We want the strain along [0001] under uniaxial stress at which InAlN2 (R3m) has a density of 5.37 g/cm³, to within 0.01 g/cm³, and we find it with PBE+D3 calculations in CP2K. Only -1.6, -0.8, 0, +0.8 and +1.6 % are available as settings for the runs.

We start at 0 % and get 5.35 g/cm³. The value so far is too low. Since stretching a crystal usually lowers its density, the next setting to try is -1.6 %, which gives 5.40 g/cm³. On a straight line through the last two points, the target sits at about -0.64 %. The closest setting available is -0.8 %, with a result of 5.37 g/cm³. This meets the target of 5.37 g/cm³ within the tolerance, so no further runs are needed. In all, the search took three runs.